## Target density for SiC (zinc blende): search over pressure

This search targets a density of 3.305 g/cm³, within 0.004 g/cm³, for SiC (zinc blende), varying the pressure. All runs use r2SCAN in VASP. Runs can be performed at 0, 2, 4 and 6 GPa, and at no other setting.

At 0 GPa, the first run yields 3.224 g/cm³. It is known that pressure raises the density. As the value was too low, the search moved to 4 GPa, and the result was 3.279 g/cm³. From a straight line through the two latest runs, the target lies at about 5.9 GPa. The nearest setting available is 6 GPa. It gives 3.306 g/cm³. The result agrees with the target of 3.305 g/cm³ within the tolerance, so no further runs were made.

The following table summarizes every run described in the text, in the sequence in which it was performed.

| pressure (GPa) | density (g/cm³) |
|---|---|
| 0 | 3.224 |
| 4 | 3.279 |
| 6 | 3.306 |